I wanted to find the pressure at which the density of Al3InAs4 (P-43m) reaches 4.444 g/cm³, within 0.020 g/cm³, using PBEsol calculations in VASP. Calculations can be carried out at 0, 1.5, 3 and 6 GPa and at no other setting.

Starting point: 1.5 GPa, result 4.357 g/cm³. The value so far is too low. Since pressure raises the density, I moved to 6 GPa, which gave 4.598 g/cm³.

The linear estimate from the two latest runs is 3.1 GPa. Taking the nearest setting, 3 GPa, I obtained 4.442 g/cm³. The result lies within the tolerance of the target, so no further runs are needed.